## Finding the biaxial strain in the (100) plane at which SnSiO4 (Cmmm) reaches a target minimum optical phonon frequency

The goal is a minimum optical phonon frequency of 135 cm⁻¹ for SnSiO4 (Cmmm), within 1 cm⁻¹, by adjusting the biaxial strain in the (100) plane. The runs below were done with LDA in the unnamed plane-wave code. Of all the settings one might want, only -1.6, -0.8, 0, +0.8 and +1.6 % can actually be computed.

The first run, at +1.6 %, gives 144 cm⁻¹. The first run used a setting at one end of the range, and its value came out too high. That leaves only the settings on one side, so the next run uses +0.8 %. It gives 140 cm⁻¹. Drawing a straight line through the last two points puts the target near -0.20 %. I used 0 %, the closest available setting, and got 135 cm⁻¹. This result is close enough to 135 cm⁻¹, and the search ends after three runs.